### The longitudinal speed of sound of Al2Ga3As4P (Cm) as a function of share of As replaced by Sb

For Al2Ga3As4P (Cm), the share of As replaced by Sb is sought at which the longitudinal speed of sound equals 5.3 km/s to within 0.1 km/s. The calculations employ PET-OMat-S and were run in UPET. Runs are possible at 0, 25, 50, 75 and 100 % and at no other settings.

The initial run was made at 50 % and produced 4.8 km/s. As the value is too low and the direction of the dependence is not yet known, a second run followed at 25 %, with the result 5.0 km/s. The direction of the last step was correct, but its size was not sufficient. Proceeding further to 0 % gave 5.3 km/s. This lies within the tolerance of the target, and the search is concluded after three runs.